The question addressed is which of 9 films that contain oxygen has an electron affinity of 2.07 eV, within 0.10 eV. The electron affinity is calculated one candidate at a time with vdW-DF in SIESTA. The crystal structures had been relaxed with PBE before these calculations were made.

Earlier calculations provide the band gap of every candidate, as shown below.

```
candidate        crystal structure    film  band gap (eV)
V2Cd2O7(110)                  C2/m  11.1 Å           2.64
PbSbAsO6(11-20)               P312   7.8 Å           2.43
TiO2(001)                   rutile   7.4 Å           1.48
Ba2CaMoO6(110)               Fm-3m   6.0 Å           2.46
LiTaO3(11-20)                  R3c   7.8 Å           3.02
BiVO4(110)                I4_1/amd   5.2 Å           3.16
MgGeO3(001)                   C2/c   7.7 Å           1.62
Al2O3(0001)                   R-3c   6.6 Å           5.06
AlGaO3(100)                   C2/m  17.7 Å           3.10
```

Among films that contain oxygen, a larger band gap has mostly been found together with a smaller electron affinity in earlier results. The choice of the next candidate is guided by this. A first calculation was made for MgGeO3(001), giving 4.74 eV. That is too high, so the next candidate should have a larger band gap: Al2O3(0001), with a band gap of 5.06 eV. It gives 2.11 eV. This crystal is therefore taken to be the one sought, and the search is concluded after two runs.